# Which biaxial strain in the (001) plane sets the volume per atom of SrAg2Si2 (I4/mmm) to a given value

Calculations with PET-MAD-S 1.6 in UPET 0.3.1 were used to find the biaxial strain in the (001) plane at which the volume per atom of SrAg2Si2 (I4/mmm) is 20.484 Å³, within 0.040 Å³. Only 0, +1, +2 and +3 % can be run, and nothing in between.

Starting at 0 % gives 20.233 Å³. Current result: too low. Stretching a crystal usually gives it more volume, so the correction points one way, and +1 % is the next run. It gives 20.473 Å³. The target was 20.484 Å³, and this result is within the tolerance, which ends the search.